I searched 8 crystals of space group P4_2/mnm for a transverse speed of sound of 5.3 km/s, with a tolerance of 0.1 km/s, calculating one candidate at a time with r2SCAN in the unnamed code. The mean atomic mass is already known for every candidate, as listed below.

```
candidate  mean atomic mass (u)
In2MoO6                      47
SnO2                         50
ZnO                          41
GeO2                         35
SiO2                         20
Al2MoO6                      27
TiO2                         27
Ga2MoO6                      37
```

Earlier results for crystals of space group P4_2/mnm suggest that the transverse speed of sound is mostly lower when the mean atomic mass is higher. That guided my choice.

The first candidate is SiO2, and its transverse speed of sound comes out as 7.3 km/s. With the value too high, the next candidate is GeO2, with a higher mean atomic mass (35 u). It yields 4.9 km/s. The value is too low, so Al2MoO6 is tried next for its lower mean atomic mass of 27 u. It gives 5.4 km/s. This is the one, and the search ends here.